## Target mean nearest-neighbour distance for Ga3AlN4 (P3m1): search over strain along [11-20] under uniaxial stress

At which strain along [11-20] under uniaxial stress does the mean nearest-neighbour distance of Ga3AlN4 (P3m1) reach 1.9248 Å, within 0.0005 Å? Calculations with AM05 in SIESTA answer this. Each run must use one of the following settings: -2.25, -1.5, -0.75 and 0 %.

Run 1 at 0 %: 1.9306 Å. The current value is too high. Since stretching a crystal usually moves its atoms apart, the next run uses -1.5 %, which gives 1.9245 Å. The result lies within the tolerance of the target, and the search stops after two runs.